SiC4 (R3m): finding the biaxial strain in the (0001) plane that gives the wanted strain normal to the plane

We want the strain normal to the plane of SiC4 (R3m) to be 0.202 %, give or take 0.040 %. The setting we change is the biaxial strain in the (0001) plane. Each run is a PBE calculation in VASP 6.6.1. The calculations can be done at -2, -1, +1 and +2 %. No other settings are available.

The first try is at +1 %, and it gives -0.177 %. With the value too low, we look to what we know: a crystal that is stretched in a plane usually gets thinner across it. This points to -1 %, which gives 0.192 %. This is close enough to the target of 0.202 %, and we stop after two runs.